The question here is which biaxial strain in the (0001) plane brings the density of CoIr2 (CdI2 type) to 18.041 g/cm³ within 0.040 g/cm³, and we address it with PBEsol in GPAW. Because the runs could be performed only at 0, +1, +2 and +3 %, the search for the wanted value is restricted to these settings.

The search opens with a run at +1 %, which gives 18.589 g/cm³.
The value so far was too high. Because stretching a crystal usually lowers its density, the next run used +3 %, which gave 18.052 g/cm³.
That is close enough to the target of 18.041 g/cm³, and the search is complete after two runs.